For InAg (C2/m), we look for the biaxial strain in the (001) plane at which the volume per atom equals 20.70 Å³ within a tolerance of 0.05 Å³. The answer is found by running r2SCAN+SOC calculations in the unnamed code at several settings. Because runs are possible only at -1.5, 0, +1.5 and +3 %, any setting outside this list lies beyond what the data set can address.

The first run, at 0 %, gives 21.05 Å³. The value so far was too high, and since stretching a crystal usually gives it more volume, the search moved to -1.5 %, which gave 20.67 Å³. This is within the tolerance of the target, so the search ended here after two runs.